### Adjusting strain along [1-100] under uniaxial stress to reach a chosen volume per atom in TiTaC2 (R-3m)

For TiTaC2 (R-3m), the volume per atom depends on the strain along [1-100] under uniaxial stress. Runs with SevenNet-0 in SevenNet find the strain along [1-100] under uniaxial stress that gives 10.764 Å³, within 0.005 Å³. Only the settings -0.8, 0, +0.8 and +1.6 % can be computed.

First run at +1.6 %. Result: 10.798 Å³.

Result so far: too high. From physics, stretching a crystal usually gives it more volume. The search therefore continues with +0.8 %, which gives 10.765 Å³.

At +0.8 %, the result is 10.765 Å³. The target is met after two runs.